The aim here is a mean nearest-neighbour distance of 2.0927 Å for Y2GaInO6 (P-6m2), to within 0.0010 Å, by adjusting the pressure. Each trial is a calculation with revPBE in VASP. It helps to keep in mind that the calculations cover just 0, 1.5, 3 and 6 GPa, and nothing beyond these settings.

Starting at 1.5 GPa, the calculation returns 2.0887 Å. It is known that pressure usually brings the atoms closer together. Because the result obtained so far is too low, the next run uses 0 GPa, and it yields 2.0957 Å. Here the search comes up empty. The results for 0 GPa and 1.5 GPa lie on either side of 2.0927 Å, and there is no setting between them to try. Neither is within the tolerance, though 0 GPa is the closer one, with 2.0957 Å. Joining the two results with a straight line gives an estimate of about 0.6 GPa.